To find a crystal among 8 crystals of three elements whose effective electron mass is 0.490 mₑ, within 0.020 mₑ, we run LDA calculations in FLEUR for one candidate at a time. These calculations start from structures previously relaxed with r2SCAN+rVV10.

The following table gives the minimum direct gap of the candidates, as found in earlier calculations.

```
candidate  structure  minimum direct gap (eV)
Sc4GeTe7       P-3m1                      1.0
As2Te2Se        R-3m                      0.4
CdSnO2        P4/nmm                      1.2
MgSnS2        P4/nmm                      1.0
Ge2Bi2Se5      P-3m1                      0.3
Ge2Sb2S5       P-3m1                      0.4
Ge2OF2          C2/m                      3.2
CdPbO2        P4/nmm                      1.6
```

For crystals of three elements, a larger minimum direct gap mostly goes with a larger effective electron mass, as earlier results show. We use this to choose among the candidates.

The search opens with As2Te2Se, whose effective electron mass is 0.078 mₑ. This is too low, so we turn to a crystal with a larger minimum direct gap: CdPbO2, with 1.6 eV. It gives 0.479 mₑ. That settles the search: this crystal is the one that was looked for.